### TlSe (I4/mcm): solving for the share of Se replaced by S at a given lattice parameter c

Target: a lattice parameter c of 7.1811 Å for TlSe (I4/mcm), give or take 0.0100 Å. The setting to find is the share of Se replaced by S. Calculations are done with PET-OMat-S in UPET 0.3.1. The available settings are 0, 25, 50, 75 and 100 %. There are no runs at any other setting.

The first run is at 50 % and gives 7.0803 Å. That is too low, and one run does not tell us which way to go. So a second run at 25 %: it gives 7.1304 Å. Right direction, too short a step. So we go on to 0 %, which gives 7.1744 Å. That meets the target of 7.1811 Å within the tolerance, which ends the search.